### Which strain along [100] under uniaxial stress gives In6Se7 (P2_1/m) the volume per atom we want

So for In6Se7 (P2_1/m), we're looking for the strain along [100] under uniaxial stress where the volume per atom comes out at 25.15 Å³, within 0.02 Å³. The runs are PET-OMAD-S, done in UPET 0.3.1. We can't pick any setting we like. We can run at -2, -1, 0, +1 and +2 %, and only there.

At −1 %, the result is 25.22 Å³. That's our starting point. Our value is too high. Because stretching a crystal usually gives it more volume, the next step is −2 %. It gives 25.15 Å³. That is inside the tolerance. We end the search after two runs.